**Sb2Te2Se (single layer): the biaxial strain in its plane required for a given minimum direct gap**

For Sb2Te2Se (single layer), the biaxial strain in its plane was sought at which the minimum direct gap equals 0.881 eV, within 0.002 eV. The answer was obtained from PBEsol calculations in GPAW. Runs can only be carried out at the following settings: -3, -1.5, 0, +1.5 and +3 %.

A value of 0.809 eV was obtained from the first run, at +1.5 %.

Too low a value was obtained, and one run does not show which way to go. A second run at −1.5 % gave 0.880 eV. This agrees with the target of 0.881 eV within the tolerance. In total, two runs were made.